## Finding the pressure that gives RbHf2GaO6 (P4/mmm) a chosen lattice parameter a

For RbHf2GaO6 (P4/mmm), the question is which pressure gives a lattice parameter a of 5.942 Å within 0.006 Å. It is answered with r2SCAN calculations, run in VASP. Only the settings 0, 2.5, 5, 7.5 and 10 GPa are available for runs.

A first run is made at 0 GPa. It gives 5.970 Å. It is known that pressure usually shortens the lattice parameters. As the value obtained so far is too high, the search moves to 2.5 GPa, and the result there is 5.939 Å. Since this falls within the tolerance, the search is complete after two runs.